The task is to find a crystal with a longitudinal speed of sound of 6.77 km/s among 8 crystals of three elements. A result within 0.10 km/s counts. We run PET-OMAD-S in UPET, one candidate at a time.

From earlier calculations, we have the following values of mean nearest-neighbour distance.

| candidate | structure | mean nearest-neighbour distance (Å) |
|---|---|---|
| ReW3O12 | Im-3m | 1.8841 |
| CdHgS2 | P6_3mc | 2.5302 |
| ScPdSi | Pnma | 2.5650 |
| MgZn3Te4 | P-43m | 2.6577 |
| ZrSF2 | P4/mmm | 2.1667 |
| YGaN2 | Cm | 2.0372 |
| LiAlSn | half-Heusler | 2.7609 |
| TiCu6W | Pmm2 | 2.5213 |

Among crystals of three elements, a larger mean nearest-neighbour distance mostly goes with a lower longitudinal speed of sound. This guides our choice.

We start with LiAlSn. The result is 4.57 km/s. To bring the value up, the next candidate has a smaller mean nearest-neighbour distance: ZrSF2 (2.1667 Å). The result is 6.78 km/s. That is our crystal. In total we made two runs.